Let's find the biaxial strain in the plane normal to [001] at which the volume per atom of Cu2ZnSnS4 (I-4) hits 19.07 Å³, within 0.02 Å³. We use the unnamed code with PBEsol for each run. The list of possible settings is short: -2.25, -1.5, -0.75 and 0 %. Nothing outside that list can be run.

Starting at 0 %, we get 19.41 Å³. The result is too high. It helps to recall that stretching a crystal usually gives it more volume. Following that, we try -1.5 %, which gives 19.19 Å³. A straight line through the last two runs reaches the target at about -2.32 %. The nearest setting we can use is -2.25 %, and it gives 19.08 Å³. This result is close enough to the target of 19.07 Å³, which ends the search.